To find a density of 11.481 g/cm³, within 0.300 g/cm³, among 10 crystals of three elements, we calculate the density of single candidates in turn, with PBEsol in GPAW 26.7.0. The following table gives the mean atomic mass of all candidates, known before the search begins.

```
candidate	mean atomic mass (u)
CuAg3Ru4 (R-3m)	99
Ni3PbC (Pm-3m)	79
Li2InAg (Heusler)	59
Si4Ge3Sn (Pm)	56
AlGaCu (Pmmm)	53
HfNbGa6 (C2/m)	86
Hf2CS (P6_3/mmc)	100
CoCuF8 (C2)	27
LaAgO2 (R-3m)	70
Ge6SnC (Cm)	71
```

A useful guide comes from earlier results for crystals of three elements. Those with a higher mean atomic mass mostly have a higher density, so we pick candidates with this in mind.

We begin with LaAgO2, for which the calculation gives 6.096 g/cm³. The value lies below the target. Moving to a higher mean atomic mass, we calculate Hf2CS, whose mean atomic mass is 100 u, and get 11.440 g/cm³. This is the crystal we were looking for, and the search ends here after two runs.